Task: find the biaxial strain in the (001) plane that gives CuO (P4_2/mmc) a volume per atom of 10.762 Å³, within 0.020 Å³. The answer comes from PET-OMAD-S calculations done in UPET 0.3.1. Runs can only be done at -1.5, -0.75, 0, +0.75 and +1.5 %.

Starting at 0 %, the calculation gives 10.672 Å³. The current result is too low, and stretching a crystal usually gives it more volume. The search therefore continues with +1.5 %, which gives 10.863 Å³. A straight line through the last two runs reaches the target at about +0.71 %. The nearest available setting is +0.75 %, which gives 10.767 Å³. This is within the tolerance. The search is complete.